Which of 11 crystals that contain bismuth has a band gap of 0.613 eV within 0.100 eV? The band gap is calculated with SCAN in VASP, one candidate at a time. Values of volume per atom for all candidates, taken from earlier calculations, are as follows.

| candidate | structure | volume per atom (Å³) |
|---|---|---|
| ZrPbBi2O6 | Pmm2 | 17.2 |
| RbBiSe2 | R-3m | 32.1 |
| Al3BiO6 | R3 | 9.9 |
| InBiS2 | P-6m2 | 28.7 |
| K3Bi | Fm-3m | 39.6 |
| B2BiAs | P-4m2 | 16.9 |
| RbBiS2 | R-3m | 28.7 |
| LaAl2BiO6 | P-3m1 | 13.1 |
| Ba2TaBiO6 | C2/m | 15.7 |
| Ca2BiI | P3m1 | 39.9 |
| LuIn2Bi2As | P-6m2 | 36.0 |

Previous results for crystals that contain bismuth link a larger volume per atom mostly to a smaller band gap, and the choice is based on this.

1. First, Ba2TaBiO6 is calculated, giving 2.761 eV.
2. Too high. The next candidate has a larger volume per atom: K3Bi, at 39.6 Å³, gives 0.582 eV.

This result is within tolerance of the target, so this is the crystal sought.